Finding the biaxial strain in the (001) plane that gives TiSiO4 (Pnc2) a chosen minimum direct gap

For TiSiO4 (Pnc2), we want the biaxial strain in the (001) plane that gives a minimum direct gap of 2.81 eV within 0.01 eV. Calculations with RPBE in GPAW 26.7.0 settle this. Structure relaxation had been done separately, with PBE. The set of possible settings is limited to -3, -2, -1 and 0 %.

Our first run is at 0 %. It yields 2.60 eV.

Since the first run already used a setting at the edge of the range and gave too low a value, only one direction is left. The run with -2 % gives 2.77 eV.

We are closer, but not there yet. Going further, to -3 %, gives 2.81 eV.

That is within the tolerance, which ends the search after three runs.